A value of the biaxial strain in the (010) plane is sought for which ZrHfPdPtSi2 (Pmc2_1) has a density of 10.700 g/cm³, within 0.020 g/cm³. The density is calculated with PBEsol using VASP. Only the settings -0.8, 0, +0.8 and +1.6 % can be used for runs.

The first run, at 0 %, gives 10.921 g/cm³. Because stretching a crystal usually lowers its density, a value that is too high indicates on which side the search should continue. Accordingly, +1.6 % is tried next, and 10.696 g/cm³ is obtained. The target of 10.700 g/cm³ is thus reached within the tolerance, and the search ends here. Interpolating between the runs, a value of exactly 10.700 g/cm³ is expected at about +1.572 %.